A search over share of Br replaced by Cl for a target lattice parameter a of Sc2PBr3 (P4/mmm)

Using PET-MAD-S 1.6 in UPET 0.3.1, we look for the share of Br replaced by Cl at which the lattice parameter a of Sc2PBr3 (P4/mmm) comes to 5.2435 Å, with a tolerance of 0.0070 Å. Only the settings 0, 33.3, 66.7 and 100 % are open to us for calculations.

We start at 0 % and obtain 5.3852 Å. I start at one end of the range, and the result is too high. This leaves settings on one side only. With 66.7 %, the value becomes 5.3680 Å.

Since the last step brings us closer without reaching the target, we go on to 100 %, which gives 5.2426 Å. The search stops here, with three runs in total, because this value matches 5.2435 Å closely enough.